### Finding a crystal with a given minimum direct gap among crystals of space group Cmcm

Which of 13 crystals of space group Cmcm has a minimum direct gap of 5.856 eV, within 0.200 eV? To answer this, the minimum direct gap was calculated for one candidate at a time with PBE in Quantum ESPRESSO. Before these calculations, the structures had been relaxed with PBEsol.

The mean atomic mass is already known for every candidate and is listed below.

```
candidate  mean atomic mass (u)
CdSO4                        35
NaH2ClO                      15
CuAgO                        62
NbCuO3                       41
Ag2SiO3                      49
Sb3N5                        54
Sn2IF3                       70
AgNbO3                       50
SrZrO3                       45
Al2SiO5                      20
PbBiClO2                     97
MgZnHF3                      25
Ge                           73
```

The choice of candidates was guided by earlier results for crystals of space group Cmcm, in which those with a higher mean atomic mass mostly show a smaller minimum direct gap. For SrZrO3, the first candidate, the result is 3.658 eV. Below target. Next is Al2SiO5, chosen for its lower mean atomic mass (20 u), with the result 5.720 eV. This matches 5.856 eV within the tolerance, and the search ends with this crystal.